Which of 14 films with (100) faces has a work function of 4.92 eV, within 0.06 eV? To find out, I calculated the work function with PBEsol in GPAW for one candidate after another. The table below lists the mean nearest-neighbour distance of each candidate, taken from earlier calculations.

```
candidate,crystal structure,film,mean nearest-neighbour distance (Å)
NaGa3Si(100),–,"8 Å, Si at the surface",2.6351
YCu2Ge2(100),I4/mmm,8.0 Å,2.5072
CoW2B2(100),Immm,7.9 Å,2.0544
GaMoAs(100),I4mm,6.6 Å,2.6089
CeIr2P2(100),P4/nmm,6.2 Å,2.4627
VZn2BAs4(100),I-4,13.4 Å,2.2140
Y2Pd2Pb(100),P4/mbm,7.7 Å,2.8354
W2MoSi4Ge2(100),Fmm2,4.6 Å,2.5371
CaZn2Ge2(100),P4/nmm,6.3 Å,2.6289
WMo(100),Cmmm,6.3 Å,2.5914
Na3In(100),I4/mmm,9.7 Å,3.2443
Hf3Ge2(100),P4/mbm,7.1 Å,2.6877
Zr5Ti3Ga2(100),–,"8 Å, Ga at the surface",2.8434
PtIrSi2(100),Pmn2_1,7.1 Å,2.3478
```

In my earlier results for films with (100) faces, those with a larger mean nearest-neighbour distance mostly have a smaller work function. I used this to guide the choice, but only within films with (100) faces.

The first candidate was Na3In(100). Its work function came out as 2.80 eV. Too low. I picked PtIrSi2(100) next, with a smaller mean nearest-neighbour distance of 2.3478 Å, and obtained 4.95 eV. With this result within the tolerance, the search is over after two runs, and this is the crystal I was after.